For MnAu2 (I4/mmm), the aim is to find the biaxial strain in the (001) plane at which the density comes to 15.372 g/cm³ within 0.040 g/cm³. Calculations with PBEsol, carried out in VASP 6.6.1, settle the matter. The calculations, however, can be carried out only at the settings -3, -1.5, 0, +1.5 and +3 %, and the answer must therefore be sought among these values.

We begin at −1.5 %, where the calculation gives 15.708 g/cm³. It is known that stretching a crystal usually lowers its density. With the current value too high, this fixes the side on which the search must continue, and the run with +1.5 % returned 15.358 g/cm³.

This lies within the tolerance, and the search ends here. If one interpolates between the runs, the value of exactly 15.372 g/cm³ corresponds to about +1.38 %.